## Among tin-doped crystals that contain aluminium, one crystal with the wanted substitution energy

The task is to find, among 13 tin-doped crystals that contain aluminium, one whose substitution energy equals 1.253 eV to within 0.200 eV. Candidates are calculated one after another with r2SCAN, using VASP.

The following table gives the distance to the site's neighbours for every candidate, taken from earlier calculations.

```
candidate    crystal structure                      defect  mean distance to neighbours (Å)
CaAlSi                   P-6m2  Sn-doped, cell of 24 atoms                            2.561
AlGa3Sb4                  Amm2  Sn-doped, cell of 32 atoms                            2.624
AlGeP                     P3m1  Sn-doped, cell of 24 atoms                            2.564
Nb4Al3                  P6/mmm  Sn-doped, cell of 28 atoms                            2.874
ScAl3C3               P6_3/mmc  Sn-doped, cell of 42 atoms                            2.176
Sc2AlInN4                 Pmm2  Sn-doped, cell of 32 atoms                            2.243
AlPt2                     Pnma  Sn-doped, cell of 24 atoms                            2.757
Al5Co2                P6_3/mmc  Sn-doped, cell of 28 atoms                            2.652
ScAlO3                     R3c  Sn-doped, cell of 40 atoms                            2.150
AlRu                 CsCl type  Sn-doped, cell of 32 atoms                            2.769
AlGa2SbAs2                P3m1  Sn-doped, cell of 24 atoms                            2.731
AlGa2InO6                   R3  Sn-doped, cell of 40 atoms                            2.133
Al2Ga3As2P3                 Cm  Sn-doped, cell of 30 atoms                            2.571
```

Previous results for tin-doped crystals that contain aluminium reveal that the distance to the site's neighbours and the substitution energy tend to move in opposite directions, those with a larger distance to the site's neighbours mostly having a lower substitution energy. This helps to narrow the search.

The search starts with Sn-doped Al2Ga3As2P3, which gives 2.438 eV.

The result exceeds the target, and the search turns to a larger distance to the site's neighbours. The choice is Sn-doped AlGa2SbAs2, at 2.731 Å, which yields 1.530 eV.

A linear estimate from the last two results gives a distance to the site's neighbours of about 2.780 Å. Sn-doped AlRu is nearest among those left. Its distance to the site's neighbours is 2.769 Å, and it gives 1.213 eV.

Sn-doped AlRu meets the target with 1.213 eV, after three runs.